At which biaxial strain in the (10-10) plane does the density of InN (wurtzite) reach 7.235 g/cm³, within 0.020 g/cm³? This is determined here through PET-OMAD-S calculations in UPET 0.3.1. Results can be obtained at -4.5, -3, -1.5 and 0 %. Intermediate or additional settings are not available.

The search begins at -3 %, which gives 7.118 g/cm³.

At this stage the result is too low. It is known that stretching a crystal usually lowers its density. The search therefore moves to -4.5 %, where the value is 7.240 g/cm³.

The target is thereby reached within the tolerance, which ends the search after a total of two runs.